Goal: find the strain along [11-20] under uniaxial stress at which Si5Ge (P3m1) has a transverse strain of 0.5 % within 0.1 %, using PBEsol calculations in VASP. Runs are possible only at -2.4, -1.2, +1.2 and +2.4 %.

First run: −1.2 %, giving 0.2 %. So far the result is too low. Because a crystal that is stretched in one direction usually shrinks across it, the search turns to −2.4 %. The run there gives 0.5 %. The target of 0.5 % is met within the tolerance, and the search is complete after two runs.